We search for the strain along [0001] under uniaxial stress at which the minimum direct gap of GaAl3N4 (P3m1) reaches 3.60 eV within 0.01 eV, computing each run with LDA in VASP. The setup permits runs at -0.8, 0, +0.8 and +1.6 %. No intermediate or further settings enter the calculation.

The first run, at 0 %, gives 3.52 eV.

This is too low, and one run does not show which way to go, so we make a second run at +1.6 %. It gives 3.37 eV.

Drawing a straight line through the last two results, we expect the target at about -0.85 %. The run at -0.8 %, the nearest setting, yields 3.60 eV.

The value falls within the tolerance. We stop the search.